The aim was to find the pressure at which the lattice parameter c of Na3CuI4 (R-3m) reached 43.52 Å, within 0.06 Å. This was determined by calculations with PBE in the unnamed code. Only the settings 0, 0.5, 1, 1.5 and 2 GPa were accessible to the calculations.

The search began at 0 GPa, where the result was 44.45 Å.
The current value was too high, and because pressure usually shortens the lattice parameters, the search turned to the side this implied. At 0.5 GPa the result was 44.10 Å.
A straight line through the last two results reached the target at about 1.33 GPa. The nearest available setting was 1.5 GPa, which gave 43.48 Å.
This met the target of 43.52 Å within the tolerance, and no further runs were made.